## Control of lattice parameter b in ScTa2AlO8 (P2) by pressure

Problem: determine the pressure that gives ScTa2AlO8 (P2) a lattice parameter b of 5.4323 Å ± 0.0070 Å. Method: LDA, as run in SIESTA. For this question, the available settings are 0, 4, 8 and 12 GPa only.

The first run, at 0 GPa, gives 5.5184 Å. So far the value is too high. It is known that pressure usually shortens the lattice parameters. The search therefore moves to 8 GPa, with the result 5.4352 Å. This agrees with the target of 5.4323 Å to within the tolerance, which ends the search after two runs.